Strain normal to the plane of Ti3NbO8 (P2/m) as a function of biaxial strain in the (100) plane

For Ti3NbO8 (P2/m), we look for the biaxial strain in the (100) plane at which the strain normal to the plane equals 3.25 % within a tolerance of 0.40 %. The answer is found by running PBE calculations in the unnamed plane-wave code at several settings. Calculations in this data set can be run only at -3, -1.5, +1.5 and +3 %, and no intermediate settings are available.

The first run, at -1.5 %, gives 1.80 %. The result up to here was too low. Given that a crystal that is stretched in a plane usually gets thinner across it, the appropriate next setting was -3 %, and it gave 3.52 %. As this lies within the tolerance of the target, the search ended at this point.